Finding the biaxial strain in the (010) plane that gives PbZrO3 (Amm2) the wanted volume per atom

Using r2SCAN in VASP, we look for the biaxial strain in the (010) plane at which the volume per atom of PbZrO3 (Amm2) equals 14.746 Å³ to within 0.030 Å³. Keep in mind that calculations are available only at -1.6, -0.8, 0, +0.8 and +1.6 %, so the answer has to be one of these settings.

We start at −0.8 % and obtain 14.545 Å³.

So far the result is too low. Recall that stretching a crystal usually gives it more volume. Following that, we try +0.8 % next and obtain 14.836 Å³.

A straight line through the last two runs reaches the target at about +0.31 %. The nearest available setting is 0 %, which gives 14.690 Å³.

We have run out of settings. The results for 0 % and +0.8 %, two neighbours in the list, bracket the target of 14.746 Å³, but each misses it by more than the tolerance allows. The nearer one is 0 % with 14.690 Å³. Linear interpolation between the two suggests a value of about +0.31 % would hit the target.